Selection of crystals of space group P6/mmm by mean nearest-neighbour distance

This memo describes a search among 11 crystals of space group P6/mmm for one with a mean nearest-neighbour distance of 2.74 Å, within 0.04 Å. Candidates are calculated one by one with PBEsol in VASP 6.6.1.

The table below lists the known mean atomic mass for each candidate.

```
candidate  mean atomic mass (u)
ScCo3B2                   40.56
YAg5                     104.71
LiCdC12                   18.82
Hg2Pb                    202.79
Mn3ZnGe2                  62.58
NbGa2                     77.45
YbPt5                    191.41
MgGa6Ir6                 122.77
TaB2                      67.52
CaCd2                     88.30
Lu2O3                     79.59
```

For crystals of space group P6/mmm, earlier results indicate that the mean nearest-neighbour distance is mostly larger where the mean atomic mass is higher. This trend is used to select the next candidate.

1. The search begins with Hg2Pb. Its mean nearest-neighbour distance is calculated as 3.08 Å.
2. The result lies above the target, so MgGa6Ir6 is taken next because of its lower mean atomic mass of 122.77 u. It gives 2.55 Å.
3. Since the result falls short of the target, the next candidate should have a higher mean atomic mass. This is YbPt5 (191.41 u), which gives 2.72 Å.

This is the crystal that was sought, and the search ends.